### Which strain along [001] under uniaxial stress gives the wanted volume per atom for Mg2Si (antifluorite)

The task is to find the strain along [001] under uniaxial stress at which the volume per atom of Mg2Si (antifluorite) reaches 21.714 Å³, within 0.040 Å³. Calculations with PET-OMat-S in UPET answer it. Only -3, -1.5, 0, +1.5 and +3 % can be used. Other settings are not available for runs.

At 0 %, the first calculation gives 21.502 Å³.

So far the result is too low. Since stretching a crystal usually gives it more volume, the search moves to +3 %. That run gives 21.912 Å³.

A straight line through the last two runs reaches the target at about +1.6 %. The nearest available setting is +1.5 %. It gives 21.703 Å³.

This lies within the tolerance. The search took three runs.

The runs above are summarized in the table below. They are listed in the sequence in which they were run.

```
strain (%)  volume per atom (Å³)
0                         21.502
3                         21.912
1.5                       21.703
```